The task for Si (diamond) is to find the strain along [111] under uniaxial stress that brings its mean nearest-neighbour distance to 2.340 Å, within 0.001 Å, using MEAM calculations in LAMMPS 22 Jul 2025. Only -3, -2, -1 and 0 % are available as settings for the runs.

Starting point -2 % yields 2.331 Å. Result too low at this point. It is known that stretching a crystal usually moves its atoms apart. Following that, -1 % was tried and gave 2.340 Å. This meets the tolerance. Search finished.